The question here is the pressure at which HfTi3Se8 (C2/m) attains a change in volume per atom of -2.69 %, within 0.10 %, and it is answered by calculations with r2SCAN in VASP. Runs could be performed at 0.5, 1, 1.5 and 2 GPa and at no other settings.

The search begins at 2 GPa, which gives -3.05 %.
With the first run placed at the extreme end of the range and its result too low, the search could only move in one direction. 1.5 GPa was therefore tried next, giving -2.35 %.
For the neighbouring settings 1.5 GPa and 2 GPa, the results fall on either side of -2.69 % and both lie outside the tolerance. 1.5 GPa is the closer, with -2.35 %. A straight line between the two results meets the target at about 1.74 GPa.